We seek the pressure at which HfSn2Pb3O9 (P4/mmm) attains a density of 9.39 g/cm³, within 0.03 g/cm³, using PBE calculations in VASP. Calculations are, however, available only at 0, 2.5, 5 and 10 GPa, so the answer must be drawn from these settings alone.

We begin at 0 GPa, which gives 9.25 g/cm³. It is known that pressure raises the density. As the result obtained so far is too low, the search moves accordingly to 5 GPa, where the value is 9.54 g/cm³. Drawing a straight line through the two most recent results, one expects the target at roughly 2.4 GPa. At 2.5 GPa, the nearest available setting, the value is 9.40 g/cm³. This agrees with the target of 9.39 g/cm³ to within the tolerance, and the search ends after three runs.